# Setting the volume per atom of Ta2N (P-31m) by varying the strain along [1-100] under uniaxial stress

At what strain along [1-100] under uniaxial stress does the volume per atom of Ta2N (P-31m) reach 13.541 Å³, to within 0.010 Å³? We answer this with optPBE-vdW calculations in VASP. Calculations are available only at -2.4, -1.2, 0, +1.2 and +2.4 %, so the answer has to be one of these settings.

The first run, at 0 %, gives 13.599 Å³. At present the result is too high. We know that stretching a crystal usually gives it more volume, and this points towards -1.2 %. That setting gives 13.535 Å³. Since this is within the tolerance of the target value, the search is complete after two runs. Interpolation between the calculated points puts the setting for exactly 13.541 Å³ at about -1.09 %.